Finding the pressure at which CsLiZnF4 (P4/mmm) has the desired effective hole mass

To find the pressure at which CsLiZnF4 (P4/mmm) has an effective hole mass of 1.346 mₑ (within 0.010 mₑ), I ran PBE+D3 calculations in SIESTA. The set of possible settings is fixed: 0, 2, 4, 6 and 8 GPa.

A first calculation at 0 GPa returns 1.614 mₑ. The first result, taken at the outermost setting, exceeded the target. The search can only move one way from there, so 2 GPa followed, giving 1.504 mₑ. Linearly, the last two runs point to about 4.9 GPa. The nearest setting is 4 GPa, and the calculation there gives 1.429 mₑ. The straight line through the two most recent points crosses the target at about 6.2 GPa. Running at 6 GPa, the nearest option, gives 1.394 mₑ. Drawing a straight line through the last two results gives roughly 8.7 GPa. The next run is at 8 GPa, the nearest available setting, and gives 1.341 mₑ. That meets the target within the tolerance, and the search ends there.